## Searching among crystals of space group R-3 that contain tellurium for a set value of band gap

We look for a crystal among 8 crystals of space group R-3 that contain tellurium whose band gap is 0.6 eV, to within 0.1 eV. Each candidate is calculated in turn, using PBEsol in Quantum ESPRESSO. Each candidate's mean atomic mass is already known. The table below shows these values.

| candidate | mean atomic mass (u) |
|---|---|
| Na2SnTeO6 | 38.8 |
| YCu3Te3 | 94.6 |
| In6TeO12 | 53.1 |
| Rh3Te8 | 120.9 |
| Mn3TeO6 | 38.8 |
| Y2TeO6 | 44.6 |
| Mn3RuTe8 | 107.2 |
| Mg3TeO6 | 29.7 |

Earlier results indicate a rule for crystals of space group R-3 that contain tellurium. Those with a higher mean atomic mass mostly show a smaller band gap. The search relies on this rule.

First, Y2TeO6 is calculated. The result is 3.1 eV. Too high, so we move to a higher mean atomic mass. The candidate is Mn3RuTe8, at 107.2 u. The calculation yields 0.0 eV. A straight line through the last two results puts the target at a mean atomic mass of about 95.1 u. Of the crystals left, YCu3Te3 comes nearest with 94.6 u, and it gives 0.5 eV. This is the crystal that was looked for. No further candidates need to be checked.